The target is a shear modulus of 52.35 GPa, within 3.00 GPa, and the candidates are 8 crystals of space group I-4. Calculations with PET-OMAD-S+D3(BJ) in UPET are run for one candidate after another. Before the search begins, the mean nearest-neighbour distance of each candidate is taken from earlier calculations and listed in the table that follows.

| candidate | mean nearest-neighbour distance (Å) |
|---|---|
| GaAg2BTe4 | 2.4240 |
| SiGe5N8 | 1.7993 |
| AlAgSi2N4 | 1.8262 |
| Zn2SiGeSb4 | 2.5744 |
| NaAlSi2N4 | 1.8197 |
| Zn2SiGeAs4 | 2.3740 |
| LiAlSi2N4 | 1.7883 |
| Zn2SiGeP4 | 2.2692 |

For crystals of space group I-4, earlier results indicate that the shear modulus is mostly lower where the mean nearest-neighbour distance is larger. The search uses this to decide which candidate to try.

The first candidate is GaAg2BTe4, with a calculated shear modulus of 18.30 GPa.

To bring the value up, the next candidate should have a smaller mean nearest-neighbour distance. The choice is Zn2SiGeP4, at 2.2692 Å, which gives 50.59 GPa.

With this result inside the tolerance, the crystal is identified, and the workflow stops after two runs.